For AlRh (CsCl type), the pressure is to be found at which the volume per atom equals 12.880 Å³ within 0.030 Å³. Runs are made with r2SCAN in VASP 6.6.1. Runs are limited to the following settings: 0, 3, 6 and 12 GPa.

The initial run is carried out at 0 GPa and gives 13.201 Å³.

The current value being too high, the next setting is taken on the side indicated by the fact that pressure lowers the volume per atom. At 3 GPa, 13.026 Å³ is found.

The last two runs, joined by a straight line, put the target at roughly 5.5 GPa. The run is made at 6 GPa, the nearest available setting, and gives 12.859 Å³.

The result agrees with the target, 12.880 Å³, to within the tolerance. The search is therefore stopped.